Our target is an ionisation energy of 4.88 eV for Si (diamond), within 0.01 eV, and the setting to vary is the thickness of a hydrogen-capped film with (111) faces. Each run is an r2SCAN calculation in VASP. The crystal structures had already been relaxed with PBE before these calculations were made. The choice is limited, as the calculations can be carried out only at 9.5, 12.6, 15.8 and 18.9 Å.

A first calculation at 12.6 Å comes out at 4.93 eV. This is above the target, but one run alone cannot say in which direction to move. A second run at 18.9 Å gives 4.88 eV. That is within the tolerance, so the search stops here.